## Matching a required longitudinal speed of sound within crystals of two elements

Among 11 crystals of two elements, we look for one whose longitudinal speed of sound equals 3.812 km/s within 0.080 km/s. LAMMPS calculates the longitudinal speed of sound at the EAM level for one candidate at a time. Earlier calculations give the mean nearest-neighbour distance of each candidate, as listed below.

\begin{tabular}{lr}
\hline
candidate & mean nearest-neighbour distance (Å) \\
\hline
TaFe2 (cubic Laves) & 2.5379 \\
Ag3Au (P4/mmm) & 2.8652 \\
Cu7Au (Fm-3m) & 2.6054 \\
CoCu3 (I4/mmm) & 2.5440 \\
Fe2Ni5 (R-3m) & 2.4540 \\
Ag4Mo (I4/m) & 2.8779 \\
Fe3Pd5 (Pm) & 2.6166 \\
Al3Ag (I4/mmm) & 2.8681 \\
Fe2Pd (P-6m2) & 2.5957 \\
NiMo2 (I4/mcm) & 2.5097 \\
Co3Pd2 (C2/m) & 2.5770 \\
\hline
\end{tabular}

The choice draws on earlier results for crystals of two elements: where the mean nearest-neighbour distance is larger, the longitudinal speed of sound is mostly lower. The first calculation, for Al3Ag, returns a longitudinal speed of sound of 5.300 km/s. That is too high, so the next candidate has a larger mean nearest-neighbour distance: Ag4Mo, at 2.8779 Å. It gives 3.804 km/s. The result lies within the tolerance, so this is the crystal we look for, found after two runs.